For Pt (fcc), the share of Pt replaced by Ru giving a heat capacity at 300 K of 25.82 J/(K·mol of atoms) within 0.06 J/(K·mol of atoms) is sought through PBEsol calculations in VASP 6.6.1. We considered exclusively the values 0, 25, 50, 75 and 100 %.

The first run, at 100 %, gives 24.67 J/(K·mol of atoms).

Starting from the outermost setting produced a result that was too low. This leaves one side of the range, and 75 % is tried next, giving 24.68 J/(K·mol of atoms).

Still short of the target after a step in the right direction, the search continues at 25 %, yielding 25.44 J/(K·mol of atoms).

A straight line through the last two runs reaches the target near 0 %. The nearest available setting, 0 %, gives 25.79 J/(K·mol of atoms).

This value is within the tolerance, and the search stops here after four runs.

The complete sequence of calculations is summarized in the following table, in order of execution.

| share replaced (%) | isobaric heat capacity at 300 K (J/(K·mol of atoms)) |
|---|---|
| 100 | 24.67 |
| 75 | 24.68 |
| 25 | 25.44 |
| 0 | 25.79 |